For Ga3As2P (P3m1), the biaxial strain in the (0001) plane is varied until the band gap lies within 0.01 eV of 0.48 eV. The band gap at each setting is calculated with PBE in VASP 6.6.1. Runs are available only at 0, +0.5, +1 and +1.5 %.

At +1.5 %, the starting point, the result is 0.36 eV. The starting run, at the edge of the range, returned a value below the target. This leaves settings on a single side. The run with +0.5 % follows and yields 0.47 eV. The result matches the target of 0.48 eV within the tolerance, so the search stops after two runs.